The thickness of a film with (110) faces is sought at which the work function of AlCo (CsCl type) comes to 4.882 eV, to within 0.002 eV. Runs use PBE with GPAW. Calculations are available only at 4, 10.1, 16.2 and 22.2 Å.

First run: 10.1 Å, giving 4.873 eV. Since the result falls short of the target and a single run cannot show the direction, 4 Å is tried next. The result is 4.734 eV. Since the last step led away from the target, the search turns to 16.2 Å. The result is 4.877 eV. Right direction, not far enough: the next run is at 22.2 Å, giving 4.881 eV. The result meets the target of 4.882 eV within the tolerance. The search is complete.